We seek the strain along [100] under uniaxial stress at which Si2N2O (Cmc2_1) attains a band gap of 5.098 eV, within 0.020 eV, using LDA calculations in VASP. Calculations are, however, available only at -2, -1, 0, +1 and +2 %, so the answer must be drawn from these settings alone.

The calculation at 0 % returns 4.953 eV.

The value falls short of the target. Since one run alone does not reveal the direction of change, a further calculation is performed at +2 %, yielding 4.769 eV.

A straight line through the last two runs reaches the target at about -1.6 %. The nearest available setting is -2 %, which gives 5.096 eV.

With the target met to within the tolerance, nothing further is required.